Which of 16 point defects in crystals that contain aluminium has a maximum gap near the Fermi level of 4.206 eV, within a tolerance of 0.100 eV? To answer this, the maximum gap near the Fermi level is computed for each candidate in turn with LDA in VASP.

For each candidate the distance to the site's neighbours is known from prior calculations, as set out below.

| candidate | crystal structure | defect | mean distance to neighbours (Å) |
|---|---|---|---|
| ScAlInN3 | P3m1 | C-doped, cell of 24 atoms | 2.17 |
| AlSb | I-4m2 | 6.25% Sn, −1.5% biaxial strain in the (001) plane | 2.82 |
| Al2O3 | C2/m | Ga-doped, cell of 30 atoms | 1.82 |
| ScAl2Ga3N6 | P3m1 | In-doped, cell of 36 atoms | 2.11 |
| AlGa2InO6 | R3 | Sn-doped, cell of 40 atoms | 2.17 |
| Al2CdTe4 | I-4 | Sb-doped, cell of 35 atoms | 2.98 |
| AlGa5AsP5 | Pm | Ge-doped, cell of 24 atoms | 2.38 |
| AlInAsP | R3m | Zn-doped, cell of 28 atoms | 2.37 |
| Al5GaN6 | Cm | 10% Sn | 2.12 |
| AlN | wurtzite | Ga-doped, cell of 48 atoms | 1.93 |
| Al3As2P | P3m1 | Ti-doped, cell of 36 atoms | 2.45 |
| Al3AsP2 | Imm2 | Pb-doped, cell of 30 atoms | 2.68 |
| Al4AsP3 | Amm2 | Pb-doped, cell of 32 atoms | 2.66 |
| AlCuO2 | R-3m | Zn-doped, cell of 28 atoms | 1.96 |
| Al4GaAs5 | Imm2 | 20% Ge | 2.46 |
| LuAlO3 | R32 | 16.7% P | 2.72 |

Earlier results for point defects in crystals that contain aluminium show that those with a larger distance to the site's neighbours mostly have a smaller maximum gap near the Fermi level, and this tendency guides the choice of candidates.

The initial candidate, AlSb with 6.25% Sn, gives a value of 0.619 eV. Because this value is below the target, the next calculation concerns Ga-doped Al2O3, whose distance to the site's neighbours is smaller, at 1.82 Å. It returns 4.447 eV. The last two results, taken along a straight line, suggest a distance to the site's neighbours near 1.88 Å. Among those not yet calculated, Ga-doped AlN comes closest at 1.93 Å. Its result is 4.247 eV. The value lies within the tolerance of the target, and the crystal sought has been identified after three runs.